The task is to find, among 10 crystals that contain tantalum, one whose transverse speed of sound is 3.62 km/s within 0.07 km/s. The transverse speed of sound comes from PET-OMat-S calculations in UPET, run for one candidate at a time. The table below gives the known mean atomic mass of each candidate.

| candidate | mean atomic mass (u) |
|---|---|
| TaMoN2 (P-6) | 76.2 |
| TaNbCr2N2 (P4mm) | 67.6 |
| KTaO3 (cubic perovskite) | 53.6 |
| TaN (rock salt) | 97.5 |
| Ti3TaNb4Ru8 (P4mm) | 94.0 |
| TaAg5 (C2/m) | 120.0 |
| Ta2NbWMo2 (Cmm2) | 138.4 |
| TaNb3AsP3 (Cm) | 78.4 |
| Ta3AlRu2 (P4/mmm) | 128.7 |
| TaVGe2 (R-3m) | 94.3 |

Among crystals that contain tantalum, a higher mean atomic mass has mostly gone with a lower transverse speed of sound in earlier results, so the next candidate is chosen accordingly.

First up is TaAg5. Its transverse speed of sound comes out at 1.62 km/s. Too low. The next candidate is KTaO3, whose mean atomic mass is lower at 53.6 u, and it gives 4.21 km/s. A straight line through the last two results puts the target at a mean atomic mass of about 68.7 u. Of the remaining candidates, TaNbCr2N2 comes closest with 67.6 u, and it gives 3.88 km/s. The straight line through the two most recent results crosses the target at a mean atomic mass of about 78.6 u. TaNb3AsP3, at 78.4 u, is the closest candidate left and gives 3.60 km/s. The value is acceptably close to 3.62 km/s, which makes this crystal the answer.